This section describes a search for the share of Ge replaced by Hf that brings the lattice parameter c of Ge3SnO8 (P2) to 4.971 Å, with a tolerance of 0.020 Å. All runs use SevenNet-l3i5 in SevenNet. Runs are restricted to the settings 0, 33.3, 66.7 and 100 %.

At 33.3 %, a value of 5.107 Å is obtained in the first run.
Because a single run gives no indication of how the setting should be changed to lower the value, a second run is performed at 0 %. The result is 4.962 Å.
This result is accepted as within the tolerance, and the search is concluded.
The setting at which exactly 4.971 Å would be reached is estimated at about 2.1 % by interpolating between the runs.